Target for this search: a density of states near the Fermi level of 0.834 states/eV per atom, within 0.020 states/eV per atom, among 9 crystals that contain tantalum. The candidates are calculated one by one with v2-sregTM in VASP. All calculations start from geometries relaxed with r2SCAN.

The following table gives the known mean atomic mass of each candidate.

```
candidate         structure  mean atomic mass (u)
SrTaO3     cubic perovskite                    63
Ta2N                  P-31m                   125
Sr2TaFeO6            P4/mmm                    51
Ta6InSn                Pm-3                   165
TaRu3Si2             P4/mmm                    90
Ba2TiTaO6             Fm-3m                    60
BaTa2PbO6            P4/mmm                    80
Ta2Cu3               I4/mmm                   111
TaPd8                I4/mmm                   115
```

Earlier results for crystals that contain tantalum show that those with a higher mean atomic mass mostly have a higher density of states near the Fermi level. This trend guides the choice of candidates here.

The search began with Sr2TaFeO6. Its density of states near the Fermi level came out as 0.241 states/eV per atom. The result falls short of the target. The next candidate is therefore Ta2Cu3, whose mean atomic mass is higher at 111 u. Its result was 0.843 states/eV per atom. The result matches the target of 0.834 states/eV per atom, so this is the crystal that was looked for. The search took two runs.